Suppose we need the pressure of AuGe (CsCl type) to be 1.2 GPa, to within 0.3 GPa. At which volume per atom does that happen? Calculations with PBEsol in VASP 6.6.1 can tell us. Keep in mind that runs can only be done at the following settings: 16.66, 17.178, 17.536, 17.66, 17.894, 18.252 and 18.609 Å³.

Our first try is at 17.178 Å³, and it gives 4.7 GPa. So far the value is too high. Since a smaller volume means a higher pressure, the next setting should lie on the side this points to, so we try 17.536 Å³. It gives 2.2 GPa. From the last two runs, a linear estimate puts the target at roughly 17.68 Å³. We take 17.66 Å³, the nearest available setting, and obtain 1.4 GPa. We are now within the tolerance, which ends the search after three runs.

Below, each run from the steps above appears once, in the same order as in the text.

```
volume per atom (Å³)  pressure (GPa)
17.178                           4.7
17.536                           2.2
17.66                            1.4
```